For 9 crystals of space group Fm-3m that contain tin, the density of states near the Fermi level is computed one by one with PBE using CP2K, until a value of 1.565 states/eV per atom within 0.050 states/eV per atom is found. The following table gives the mean atomic mass, already known, for every candidate.

\begin{tabular}{lr}
\hline
candidate & mean atomic mass (u) \\
\hline
Zn6SnPbO2 & 75 \\
La2CoSnO6 & 55 \\
Sc6InSnC2 & 53 \\
Si3Sn & 51 \\
LiOsSn2O6 & 53 \\
Ti3Sn & 66 \\
Ni3Sn & 74 \\
Zr3Sn & 98 \\
Hf3Sn & 164 \\
\hline
\end{tabular}

For crystals of space group Fm-3m that contain tin, a higher density of states near the Fermi level has mostly been found together with a higher mean atomic mass in earlier results, and candidates are chosen on this basis.

1. The first candidate is Si3Sn, and its density of states near the Fermi level comes out as 0.613 states/eV per atom.
2. Too low a value calls for a higher mean atomic mass, and Zr3Sn, with 98 u, is calculated next, yielding 1.548 states/eV per atom.

The search is ended here, since this crystal is the one sought. It was found after two runs.